We want the lattice parameter b of CrNiAs2Se6 (C2) to be 11.125 Å, give or take 0.020 Å. The setting we change is the pressure. Each run is a rev-vdW-DF2 calculation in VASP. The calculations can be done at 0, 2, 4 and 8 GPa. No other settings are available.

The first run, at 0 GPa, gives 11.188 Å. With the value too high, we look to what we know: pressure usually shortens the lattice parameters. This points to 2 GPa, which gives 11.115 Å. This is close enough to the target of 11.125 Å, and we stop after two runs. For exactly 11.125 Å, we would need about 1.73 GPa, by interpolation between the runs.